**Exercise: finding a wanted density of states near the Fermi level among crystals of space group P4/mmm that contain tin**

Problem: which of 11 crystals of space group P4/mmm that contain tin has a density of states near the Fermi level of 0.467 states/eV per atom, within 0.010 states/eV per atom? We calculate the density of states near the Fermi level one candidate at a time, with PBE in VASP. The crystal structures were relaxed beforehand with PBEsol.

For all candidates, the mean atomic mass is known in advance. The values are as follows.

```json
[
  {"candidate": "TaSn2BiO6", "mean atomic mass (u)": 72},
  {"candidate": "CdSnSeO2", "mean atomic mass (u)": 68},
  {"candidate": "TaFeSn2O6", "mean atomic mass (u)": 57},
  {"candidate": "LuPtSn2", "mean atomic mass (u)": 152},
  {"candidate": "Y2CdPdSn4", "mean atomic mass (u)": 109},
  {"candidate": "Ba2RuSnO6", "mean atomic mass (u)": 59},
  {"candidate": "NbFeSn2O6", "mean atomic mass (u)": 48},
  {"candidate": "Mn2ReSnC", "mean atomic mass (u)": 85},
  {"candidate": "RuSnPb2O6", "mean atomic mass (u)": 73},
  {"candidate": "La6ZnSnC2", "mean atomic mass (u)": 104},
  {"candidate": "Y2ZnPdSn4", "mean atomic mass (u)": 103}
]
```

Earlier results give us a guide for crystals of space group P4/mmm that contain tin. The mean atomic mass and the density of states near the Fermi level mostly rise together in them. So a higher mean atomic mass points to a higher density of states near the Fermi level.

1. Step 1: calculate Y2ZnPdSn4. The result is 0.424 states/eV per atom.
2. That value is too low. A higher mean atomic mass should help, so we try Y2CdPdSn4 (109 u). The result is 0.449 states/eV per atom.
3. This is too low. So we choose a crystal with a higher mean atomic mass: LuPtSn2, with 152 u. It gives 0.465 states/eV per atom.

This lies within the tolerance. The search therefore stops at this crystal.